**Search among indium-doped crystals for a given maximum gap near the Fermi level**

A maximum gap near the Fermi level of 1.1 eV, with a tolerance of 0.1 eV, is to be found among 11 indium-doped crystals. Each candidate is calculated separately with PBEsol in the unnamed code. From earlier calculations, change in volume per atom is available for every candidate and is given in the table below.

| candidate | crystal structure | defect | change in volume (%) |
|---|---|---|---|
| MnSiN2 | Pna2_1 | In-doped, cell of 32 atoms | 2.7 |
| Zn4SiSnO8 | I-4 | In-doped, cell of 28 atoms | 1.6 |
| ZnGeP2 | I-42d | In-doped, cell of 40 atoms | 1.6 |
| BaNi2As2O8 | R-3 | In-doped, cell of 52 atoms | 1.7 |
| Cd4HgTe5 | I-4 | In-doped, cell of 30 atoms | 1.2 |
| TiZnO3 | R3c | In-doped, cell of 40 atoms | 1.4 |
| SrSnS3 | Pnma | In-doped, cell of 40 atoms | 0.0 |
| GaAgTe2 | I-42d | In-doped, cell of 32 atoms | 1.3 |
| Ag2GeS3 | Cmc2_1 | In-doped, cell of 36 atoms | 1.1 |
| Ag2O3 | Fdd2 | In-doped, cell of 30 atoms | 0.6 |
| GaAlP2 | R3m | In-doped, cell of 28 atoms | 1.4 |

Since earlier results for indium-doped crystals show that a larger maximum gap near the Fermi level is mostly found together with a larger change in volume per atom, the candidates were chosen accordingly.

1. A first calculation for In-doped GaAgTe2 yields 0.2 eV.
2. Too low a value is obtained, so the search moves to a larger change in volume per atom. In-doped BaNi2As2O8, at 1.7 %, gives 0.9 eV.
3. As the result is below the target, In-doped MnSiN2 was chosen next for its larger change in volume per atom (2.7 %). This gives 1.1 eV.

This is therefore the crystal that was being looked for, with the target of 1.1 eV met within tolerance.